# Crystals that contain zinc with a desired band gap

Which of 12 crystals that contain zinc has a band gap of 1.456 eV, within 0.200 eV? We calculate the band gap one candidate at a time with r2SCAN in the unnamed plane-wave code. The mean atomic mass, already known, is listed for each candidate:

| candidate | mean atomic mass (u) |
|---|---|
| Zn2Cd2HgS5 (R3m) | 72 |
| Zn3CdSO3 (Pm) | 49 |
| LaZnAuAs2 (P3m1) | 110 |
| ZnPbTeSe (R3m) | 120 |
| Zn2Ni6C (Fm-3m) | 55 |
| Zn3Mo (Cu3Au type) | 73 |
| ZnCu (NiAs type) | 64 |
| CsZnF3 (cubic perovskite) | 51 |
| Ti2ZnSn (Pmmm) | 70 |
| ZnAlGaO4 (Imma) | 32 |
| LiZnP (half-Heusler) | 34 |
| NaZnAs (P4/nmm) | 54 |

Guided by earlier results, in which crystals that contain zinc with a higher mean atomic mass mostly show a smaller band gap, the search proceeds accordingly.

ZnPbTeSe is tried first, with a band gap of 1.075 eV. To raise the result, the next candidate has a lower mean atomic mass: LaZnAuAs2 at 110 u, yielding 0.000 eV. LaZnAuAs2 departs from the expected trend, moving away from the target. Factors beyond the mean atomic mass matter, and the search continues. Since the value lies below the target, we turn to Zn3Mo, whose mean atomic mass is lower at 73 u. It gives 0.000 eV. Too low. A lower mean atomic mass is needed, so Zn3CdSO3 (mean atomic mass 49 u) is calculated, giving 0.687 eV. The result falls short of the target. Next is LiZnP, with a lower mean atomic mass of 34 u, which yields 1.585 eV. With this result, the crystal matching 1.456 eV is found.